The question here is at which biaxial strain in the (001) plane the density of ScN (rock salt) reaches 4.457 g/cm³, within 0.010 g/cm³. It is answered with r2SCAN calculations in GPAW 26.7.0. For this question the available runs cover -3.6, -2.4, -1.2 and 0 % only.

The search begins at 0 %, where the result is 4.302 g/cm³.

So far the result is too low. It is known that stretching a crystal usually lowers its density, so −2.4 % is the natural next step, and it gives 4.457 g/cm³. The result lies within the allowed deviation from the target, so the search ends after two runs.